Selecting from crystals of three elements by volume per atom

This search aimed to find, among 12 crystals of three elements, one whose volume per atom came within 0.700 Å³ of 10.924 Å³. Each candidate was calculated in turn with vdW-DF-cx using SIESTA. The table below gives the mean atomic mass of every candidate, which was known beforehand.

| candidate | mean atomic mass (u) |
|---|---|
| ZnGeN2 (Pna2_1) | 41.51 |
| GaIn3N4 (P3m1) | 58.78 |
| Ca3BiN (Pm-3m) | 68.64 |
| GaInO3 (Cm) | 46.51 |
| GaInTe2 (R-3m) | 109.94 |
| La2SO2 (P-3m1) | 68.38 |
| BaScO3 (cubic perovskite) | 46.06 |
| FeCuO2 (C2/m) | 37.85 |
| Sb2Te2Se (R3m) | 115.54 |
| PtSeS (P3m1) | 102.04 |
| ZnCuO2 (P3m1) | 40.23 |
| NbNiS4 (P-6m2) | 46.64 |

For crystals of three elements, a higher mean atomic mass had mostly coincided with a larger volume per atom in earlier results, so candidates were selected with this in mind. The first candidate was BaScO3, whose volume per atom came out as 14.428 Å³. The result was too high. A candidate with a lower mean atomic mass was therefore chosen, FeCuO2 at 37.85 u, and it gave 10.959 Å³. With this result the crystal being looked for had been found, after two runs.